Runs with PBEsol in VASP 6.6.1 are used to locate the biaxial strain in the (010) plane at which the density of Al5In3Sb4As2P2 (Cm) equals 4.429 g/cm³, within 0.007 g/cm³. The calculations can be done at -0.8, 0, +0.8 and +1.6 % and at no other settings.

At 0 % the first run gives 4.529 g/cm³. The value is too high. Stretching a crystal usually lowers its density, so the search moves to +0.8 %, which gives 4.481 g/cm³. The last two runs, joined by a straight line, put the target near +1.67 %. At +1.6 %, the nearest setting, the result is 4.433 g/cm³. The target was 4.429 g/cm³, and this result is within tolerance. Done.